The biaxial strain in the (010) plane that gives Sr4ZrTi3O12 (Pmmm) a chosen volume per atom

The target is a volume per atom of 12.328 Å³ for Sr4ZrTi3O12 (Pmmm), within 0.010 Å³. The setting to vary is biaxial strain in the (010) plane. Each run uses PBEsol in VASP. The settings at which a calculation may be performed are restricted to -0.5, 0, +0.5 and +1 %.

At +0.5 %, the first run yields 12.491 Å³. So far the result was too high. It is known that stretching a crystal usually gives it more volume. That pointed to 0 % as the next setting. The run gave 12.408 Å³.

A linear estimate puts the target near -0.48 %. The nearest setting available is -0.5 %. There the result is 12.325 Å³. The value is close enough to the target. No further runs are needed.